The question is at which biaxial strain in the (001) plane the mean nearest-neighbour distance of Sc4AlN5 (Immm) reaches 2.1765 Å, within 0.0020 Å. It is answered by r2SCAN calculations in the unnamed code. Only the settings 0, +1.5, +3 and +4.5 % can be used for the runs.

A starting run at +4.5 % yields 2.2138 Å.

Because stretching a crystal usually moves its atoms apart, a value that is too high indicates on which side the next setting should lie. The setting +3 % was taken and yielded 2.2001 Å.

From a straight line through the last two results, the target is expected near +0.4 %. The run is made at 0 % and gives 2.1755 Å.

Since the tolerance is satisfied, the search stops at this point, after three runs.